The aim of this search is a minimum direct gap of 2.20 eV within 0.10 eV among 13 crystals of three elements. The minimum direct gap of each candidate was calculated individually with PBE in VASP 6.6.1. Prior to these calculations, the crystal structures were relaxed with LDA. I used the already known mean atomic masses of the candidates, collected in the following table.

| candidate | mean atomic mass (u) |
|---|---|
| NbBO4 (I4_1/amd) | 28.0 |
| MgZn2S3 (Cm) | 41.9 |
| GaInP2 (Pmn2_1) | 61.6 |
| GeSnTe2 (R3m) | 111.6 |
| Ga2BP3 (Cc) | 40.5 |
| Al2InSb3 (P3m1) | 89.0 |
| AlGaO3 (C2/m) | 28.9 |
| Cd3HgTe4 (P-43m) | 131.0 |
| In2Si2O7 (C2/m) | 36.2 |
| GaAlSb2 (R3m) | 85.1 |
| LaTaO4 (Cmc2_1) | 64.0 |
| Li2LuCl5 (I4/m) | 45.8 |
| LiNbO3 (R3c) | 29.6 |

In earlier results for crystals of three elements, the ones whose mean atomic mass is higher mostly have a minimum direct gap that is smaller. This trend, which I apply only within crystals of three elements, guided the choice.

The first candidate is Ga2BP3, whose minimum direct gap comes out as 1.49 eV. Because this is too low, I picked AlGaO3 next, with a lower mean atomic mass (28.9 u). The calculation yields 3.51 eV. Drawing a straight line through the two most recent results gives a mean atomic mass of roughly 36.4 u. I therefore calculated In2Si2O7 (36.2 u), the nearest candidate left, and obtained 3.20 eV. Based on the results so far and the rule that guided the search, the crystal I was looking for should have a mean atomic mass between 36.2 u and 40.5 u. None of the candidates I had not yet tried falls in that range, so I ended the search after three runs. The closest result was that of Ga2BP3, with 1.49 eV.